The strain along [001] under uniaxial stress that gives Sr2RuSnO6 (I4/m) a chosen density of states near the Fermi level

This search looks for the strain along [001] under uniaxial stress that brings the density of states near the Fermi level of Sr2RuSnO6 (I4/m) to 0.436 states/eV per atom. A deviation of up to 0.007 states/eV per atom is accepted. All runs use PBE in VASP. Only the settings -1.6, -0.8, 0, +0.8 and +1.6 % were available for the runs.

The starting point is 0 %. It gives 0.422 states/eV per atom.

The result is below the target. With only one point, the direction is unknown. A run at +0.8 % gives 0.455 states/eV per atom. No setting meets the target of 0.436 states/eV per atom. The neighbouring settings 0 % and +0.8 % give results on either side of it, but neither lies within the tolerance. The closer of the two is 0 %, with 0.422 states/eV per atom. A straight line between the two results reaches the target at about +0.34 %.